The task is to pick, from 10 crystals of four elements, a crystal whose Debye temperature is 256 K, give or take 20 K. Each candidate is calculated in turn with PET-OMat-S, using UPET 0.3.1.

The following table gives one value per candidate: its volume per atom, as found in earlier calculations.

```json
[
  {"candidate": "ZnCd2Te2Se", "structure": "I-4m2", "volume per atom (Å³)": 31.857},
  {"candidate": "V2CoNiSi2", "structure": "R3m", "volume per atom (Å³)": 13.397},
  {"candidate": "TiCo6Si3Ge3", "structure": "P-6m2", "volume per atom (Å³)": 12.326},
  {"candidate": "HgPb2Te2Se", "structure": "I4/mmm", "volume per atom (Å³)": 32.730},
  {"candidate": "Y3Au3Se4S2", "structure": "R3", "volume per atom (Å³)": 26.712},
  {"candidate": "MgZn2Hg3Te6", "structure": "P3m1", "volume per atom (Å³)": 34.066},
  {"candidate": "GdCoAgB2", "structure": "I-4m2", "volume per atom (Å³)": 13.019},
  {"candidate": "TiFe2RuO6", "structure": "R3", "volume per atom (Å³)": 10.715},
  {"candidate": "HfTi2MoC4", "structure": "P2/m", "volume per atom (Å³)": 10.749},
  {"candidate": "ErYGaCd", "structure": "F-43m", "volume per atom (Å³)": 24.151}
]
```

When we choose among the candidates, a pattern from earlier results helps. In crystals of four elements, those with a larger volume per atom mostly have a lower Debye temperature. Our first choice is V2CoNiSi2, and the calculation gives 565 K. To bring the value down, a crystal with a larger volume per atom is needed. Y3Au3Se4S2, with a volume per atom of 26.712 Å³, gives 158 K. If we draw a straight line through the last two results, it reaches the target at a volume per atom of roughly 23.506 Å³. The closest remaining candidate is ErYGaCd (24.151 Å³), which gives 226 K. Here the search stops without a result. If we follow the rule that guided it and look at the values gathered so far, the volume per atom we are after should be between 13.397 Å³ and 24.151 Å³. No untried candidate sits inside those bounds. Of all the crystals we computed in three runs, ErYGaCd came closest, with a value of 226 K.